# Screening crystals with the wurtzite structure for a target elastic constant C13

We search 11 crystals with the wurtzite structure for an elastic constant C13 of 96 GPa. The tolerance is 3 GPa. Candidates are calculated one after the other with PBE in VASP. Known values of mean nearest-neighbour distance from earlier calculations:

| candidate | mean nearest-neighbour distance (Å) |
|---|---|
| BeS | 2.11 |
| CuCl | 2.33 |
| SiSn | 2.62 |
| WN | 2.01 |
| PbS | 2.90 |
| BP | 1.96 |
| InBi | 2.96 |
| MnO | 2.08 |
| MgSe | 2.59 |
| AlN | 1.90 |
| ZnTe | 2.68 |

For crystals with the wurtzite structure, mean nearest-neighbour distance and elastic constant C13 mostly move in opposite directions in earlier results. A larger mean nearest-neighbour distance therefore suggests a lower elastic constant C13.

For PbS, the first candidate, the elastic constant C13 is 15 GPa. Below the target, the search moves to a smaller mean nearest-neighbour distance and takes MgSe (2.59 Å). This gives 32 GPa. Since this is too low, a crystal with a smaller mean nearest-neighbour distance is taken next: BeS, with a mean nearest-neighbour distance of 2.11 Å, which gives 35 GPa. Since the value is too low, we try AlN. Its mean nearest-neighbour distance of 1.90 Å is smaller. The result is 98 GPa. This crystal matches the target of 96 GPa. No further candidates are needed.